Which of 10 crystals of three elements has a formation energy of -0.5625 eV/atom within 0.0800 eV/atom? Candidates are calculated one at a time with PBEsol in SIESTA. Mean nearest-neighbour distance for each candidate, from earlier calculations:

\begin{tabular}{lrr}
\hline
candidate & structure & mean nearest-neighbour distance (Å) \\
\hline
Ti2NiRh & P4/mmm & 2.595 \\
In3Au2Sb & R3m & 2.839 \\
Zn5Se2S3 & R3m & 2.346 \\
BaFe2Se3 & Cmcm & 2.458 \\
MgHg3O4 & Cmmm & 2.238 \\
ZrHfO4 & P2\_1/c & 2.082 \\
ZrHf3Si4 & Pm & 2.577 \\
Ag2AuSn & P3m1 & 2.899 \\
VWO5 & I4mm & 1.813 \\
SrLiSn & P6\_3/mmc & 3.088 \\
\hline
\end{tabular}

The choice of candidate follows a trend seen in earlier results for crystals of three elements. There, a larger mean nearest-neighbour distance mostly comes with a higher formation energy.

First run: Ag2AuSn, giving 0.0680 eV/atom. The result is above the target, so the next candidate has a smaller mean nearest-neighbour distance: Ti2NiRh, at 2.595 Å. It gives -0.5654 eV/atom. This is the crystal sought, and the search ends.